### LiCoO2 (R-3m): biaxial strain in the (0001) plane for a specified volume per atom

Goal: a volume per atom of 8.05 Å³ for LiCoO2 (R-3m), within 0.02 Å³, set by biaxial strain in the (0001) plane. All runs are PBEsol calculations in Quantum ESPRESSO 7.5. Only the following settings are available for runs: -1.2, 0, +1.2 and +2.4 %.

The first run, at 0 %, gives 7.90 Å³.

The value is too low. Since stretching a crystal usually gives it more volume, the next run uses +1.2 %, which gives 8.04 Å³. The target is met within the tolerance, which ends the search.